# On the biaxial strain in the (001) plane at which MnFeNiPt (Pmmm) attains a prescribed strain normal to the plane

For MnFeNiPt (Pmmm), the aim is a strain normal to the plane of -1.4 %, within 0.2 %, and the quantity to be varied is the biaxial strain in the (001) plane. The calculations were carried out at the PET-OMat-S level in UPET. Calculations are, however, available only at -2.4, -1.2, +1.2 and +2.4 %, so the answer must be drawn from these settings alone.

Starting at +2.4 %, one obtains -2.5 %. It is known that a crystal that is stretched in a plane usually gets thinner across it. As the result obtained so far is too low, the search moves accordingly to -1.2 %, where the value is 1.1 %. A straight line through the last two runs reaches the target at about +1.3 %. The nearest available setting is +1.2 %, which gives -1.3 %. As this is within the tolerance of the target, the search is complete, having required three runs in all.